The objective is a uniaxial stress of 6.2 GPa for ZrAlCu (Imma), to within 0.7 GPa, by adjusting the strain along [010] under uniaxial stress. Each run is an r2SCAN calculation in VASP 6.6.1. Only the following settings can be evaluated: -3, -1.5, +1.5 and +3 %.

The first run, at +1.5 %, gives 3.1 GPa. With the result too low, the next setting is chosen on the side indicated by physics: more stretching needs more tensile stress. The run at +3 % returns 5.9 GPa. The result agrees with the target of 6.2 GPa within the tolerance, so no further runs are needed.